Target: a maximum zone-centre phonon frequency without LO shift of 872.51 cm⁻¹ for SiO2 (rutile), within 5.00 cm⁻¹. Setting to vary: biaxial strain in the (001) plane. Each value is calculated with PET-OMat-S in UPET 0.3.1. Only -3, -1.5, 0, +1.5 and +3 % can be used as settings.

At -3 %, the first run gives 958.93 cm⁻¹. The first run used the setting at one end of the range, and its value came out too high. Only settings on one side remain, so -1.5 % is next. It gives 926.87 cm⁻¹. Draw a straight line through the last two points. It hits the target near +1.0 %. The next run is at +1.5 % and gives 875.50 cm⁻¹. That is close enough to 872.51 cm⁻¹. We stop here.